Here we search for the biaxial strain in the (0001) plane that gives MoTeSe (P-6m2) a mean nearest-neighbour distance of 2.607 Å, within 0.002 Å, using LDA in CP2K. Only the settings -4.5, -3, -1.5 and 0 % are available for runs.

A first run at −4.5 % gives 2.589 Å. The current value is too low. Since stretching a crystal usually moves its atoms apart, we choose −3 %, and the result is 2.596 Å.

From the last two runs, a linear estimate puts the target at about −0.6 %. At 0 %, the nearest available setting, the result is 2.613 Å. Draw a straight line through the last two results: it hits the target near −1.1 %. The nearest setting we can use is −1.5 %, and it gives 2.604 Å. The target 2.607 Å falls between the results of the neighbouring settings −1.5 % and 0 %. Both are outside the tolerance, so no setting succeeds. The nearest is −1.5 % with 2.604 Å, and a line through both results crosses the target at roughly −1.0 %.

Here are all the runs from this text, in the order they were carried out.

| strain (%) | mean nearest-neighbour distance (Å) |
|---|---|
| −4.5 | 2.589 |
| −3 | 2.596 |
| 0 | 2.613 |
| −1.5 | 2.604 |